I looked for the biaxial strain in the (010) plane at which TaW3Se8 (Pmm2) has an in-plane stress of -3.0 GPa, within 0.4 GPa. The runs used rev-vdW-DF2 in VASP 6.6.1. Keep in mind that the settings are limited to -1.6, -0.8, +0.8 and +1.6 %.

First I tried +0.8 %. The result was 1.7 GPa. We are too high at this point. It is known that more stretching needs more tensile stress. That points to -0.8 %, which gives -1.8 GPa. A linear estimate from the last two runs puts the target near -1.35 %. I used -1.6 %, the closest setting available. The result was -3.7 GPa. -1.6 % and -0.8 % are neighbours among the settings. The target of -3.0 GPa lies between their results, but neither is within the tolerance. The closest is -1.6 %, with -3.7 GPa. A straight line between the two reaches the target at about -1.31 %.